Density of AlP (zinc blende) as a function of biaxial strain in the (001) plane

At which biaxial strain in the (001) plane does the density of AlP (zinc blende) come to 2.32 g/cm³, within 0.01 g/cm³? Calculations with r2SCAN, performed in VASP 6.6.1, are used to answer this. Calculations are available only at the following settings: -1.2, 0, +1.2 and +2.4 %.

The first run, at −1.2 %, gives 2.38 g/cm³. With the result too high, the next setting is chosen on the side indicated by physics: stretching a crystal usually lowers its density. The run at 0 % returns 2.35 g/cm³. A linear estimate from the last two runs places the target near +1.2 %. The run is therefore made at +1.2 %, the closest available setting, and gives 2.32 g/cm³. This is within the tolerance of the target, and the search ends.